The search covers 16 films with (001) faces, and ends when a candidate with an ionisation energy of 5.31 eV, within 0.10 eV, is found. Each LDA calculation is done in SIESTA.

The candidates and their mean nearest-neighbour distance, taken from earlier calculations, are shown below.

| candidate | crystal structure | film | mean nearest-neighbour distance (Å) |
|---|---|---|---|
| ZrTiO4(001) | I4_1/a | 7.8 Å | 1.87 |
| Ba2Ca3Cl10(001) | – | 10 Å, Ba at the surface | 2.71 |
| Li3Ag2F5(001) | – | 10 Å, Ag at the surface | 2.01 |
| ZnF2(001) | rutile | 7.8 Å | 1.91 |
| SiO2(001) | rutile | 8.1 Å | 1.69 |
| K2Na3Cl5(001) | – | 14 Å, K at the surface | 2.75 |
| Mg2ZnCdO4(001) | – | 12 Å, Cd at the surface | 2.09 |
| HfO2(001) | – | 8 Å, Hf at the surface | 1.98 |
| Sr2Ca3Cl10(001) | – | 10 Å, Sr at the surface | 2.69 |
| SrWO4(001) | I4_1/a | 8.9 Å | 1.90 |
| CaCl2(001) | – | 10 Å, Ca at the surface | 2.63 |
| NaCl(001) | rock salt | 5.6 Å | 2.71 |
| Ca3Mg2Cl10(001) | – | 10 Å, Mg at the surface | 2.49 |
| AgCl(001) | – | 8 Å, Ag at the surface | 2.66 |
| LiF(001) | – | 10 Å, Li at the surface | 1.94 |
| TiO2(001) | C2/m | 6.3 Å | 1.84 |

Earlier results for films with (001) faces show that those with a larger mean nearest-neighbour distance mostly have a lower ionisation energy, which guides the choice of candidate.

1. First, Mg2ZnCdO4(001) is calculated: 4.76 eV.
2. The value is below the target. The next candidate has a smaller mean nearest-neighbour distance: ZrTiO4(001), at 1.87 Å, which gives 7.48 eV.
3. A linear estimate from the last two results points to a mean nearest-neighbour distance of roughly 2.05 Å. The closest remaining candidate is Li3Ag2F5(001), at 2.01 Å, which gives 4.96 eV.
4. On a linear estimate, the target corresponds to a mean nearest-neighbour distance near 1.99 Å. Among the remaining crystals HfO2(001) is closest, at 1.98 Å, and its result is 5.34 eV.

This is the crystal being sought, so the search ends here.